Identifying a crystal with a prescribed maximum zone-centre phonon frequency without LO shift among crystals of four elements

The goal was to identify which of 9 crystals of four elements has a maximum zone-centre phonon frequency without LO shift of 769 cm⁻¹ to within 20 cm⁻¹. For this purpose, the maximum zone-centre phonon frequency without LO shift was calculated with SevenNet-l3i5 in SevenNet 0.13.0, one candidate after another.

The table below lists the mean nearest-neighbour distance of each candidate, as known from earlier calculations.

```
candidate             mean nearest-neighbour distance (Å)
CoNi2IrSi8 (P2/m)                                  2.3321
TaFePb4O8 (Cmmm)                                   2.1536
Ba3Hf3Al2As2 (P-4m2)                               2.9164
Mg4TeSeS2 (Cm)                                     2.5336
InBiTeO (P4/nmm)                                   2.7868
HfTi2SiO8 (Pmmm)                                   1.9230
ZnCdW2O8 (P2)                                      1.9330
ScGaInN3 (P3m1)                                    2.2418
NbCo3Ru3Mo (Pm)                                    2.5671
```

Since earlier results for crystals of four elements show that a lower maximum zone-centre phonon frequency without LO shift is mostly found where the mean nearest-neighbour distance is larger, the search was directed accordingly.

We began with InBiTeO, for which the calculation yields 362 cm⁻¹.

As the value lies below the target, the search continued with ScGaInN3, which has a smaller mean nearest-neighbour distance of 2.2418 Å and gives 573 cm⁻¹.

The value falls short of the target, and we therefore selected ZnCdW2O8, whose mean nearest-neighbour distance of 1.9330 Å is smaller. Its calculation gives 830 cm⁻¹.

As the value lies above the target, the search continued with TaFePb4O8, which has a larger mean nearest-neighbour distance of 2.1536 Å and gives 776 cm⁻¹.

For TaFePb4O8, we obtain 776 cm⁻¹, which meets the target, so no further candidates were calculated beyond the four runs already made.